The pressure at which LaSe (rock salt) has a Fermi velocity of 6.671 ×10⁵ m/s (tolerance 0.030 ×10⁵ m/s) is determined from a series of PBE calculations with FLEUR. Calculations are available only at 0, 1.5, 3 and 6 GPa.

The first run, at 0 GPa, gives 6.346 ×10⁵ m/s. The value from the first run, taken at the outermost setting, was too low. This left one side of the range open, and 1.5 GPa was tried next, with the result 6.509 ×10⁵ m/s. A straight line through the last two results puts the target near 3.0 GPa. At 3 GPa, the nearest setting available, the value is 6.657 ×10⁵ m/s. This meets the target within the tolerance. No further runs were made.